The question was which of 9 crystals of three elements would reach a band gap of 0.663 eV, to within 0.090 eV. To answer it, the band gap was calculated for one candidate after another with WC, using GPAW. For the geometry, structures that had previously been relaxed with PBEsol were used.

For all candidates, the mean atomic mass was already available, as shown in the table.

| candidate | mean atomic mass (u) |
|---|---|
| In2AsP (P3m1) | 84 |
| Ir4SiGe (P-6m2) | 145 |
| ZnCdSe2 (P6_3mc) | 84 |
| Zn4SeS3 (P3m1) | 55 |
| SrZrO3 (Imma) | 45 |
| AlGa4N5 (I-4) | 38 |
| SiSn3O8 (P2/m) | 43 |
| Re2MoO9 (P4/mmm) | 51 |
| HfWO5 (Pmc2_1) | 63 |

For crystals of three elements, earlier results had shown that a higher mean atomic mass mostly went with a smaller band gap. The next candidate was chosen with this in mind. For the first candidate, SiSn3O8, the band gap was 1.375 eV. This was too high, so a crystal with a higher mean atomic mass was chosen next: HfWO5, whose mean atomic mass was 63 u. It gave 0.639 eV. The result was within the tolerance, so this crystal was the one looked for.